The aim is to find the strain along [0001] under uniaxial stress that brings the volume per atom of Ga2TeSe (P-3m1) to 26.81 Å³, to within 0.03 Å³. Each run is a calculation with MACE-MPA-0+D3(BJ) in MACE. Calculations are available only at -3.6, -2.4, -1.2 and 0 %.

The calculation at 0 %, the first in the series, gives 27.03 Å³. The value found up to this point is too high. Stretching a crystal usually gives it more volume, so the search moves to -2.4 %, where the result is 26.61 Å³. By a linear estimate from the last two runs, the target lies at about -1.3 %. The closest setting that can be used is -1.2 %, and it gives 26.81 Å³. That is close enough to the target of 26.81 Å³, and the search stops here.